To find the biaxial strain in the (0001) plane at which the density of Al3Cu2 (P-3m1) comes to 4.838 g/cm³, give or take 0.010 g/cm³, I did a series of PBEsol runs in GPAW 26.7.0. The only settings available for runs are -2, -1, 0, +1 and +2 %.

I began with +2 % and got 4.583 g/cm³.
The result so far is too low. Since stretching a crystal usually lowers its density, I moved to +1 %, which gives 4.655 g/cm³.
A straight line through the last two runs reaches the target at about -1.5 %. The nearest setting available is -2 %, which gives 4.880 g/cm³.
By a straight line through the two latest results the target lies at about -1.4 %. At -1 %, the closest available, I get 4.807 g/cm³.
I stopped here without a setting that works. The neighbours -2 % and -1 % give results on either side of 4.838 g/cm³, and neither falls within the tolerance. -1 % comes closest with 4.807 g/cm³. Interpolating linearly between them gives about -1.4 %.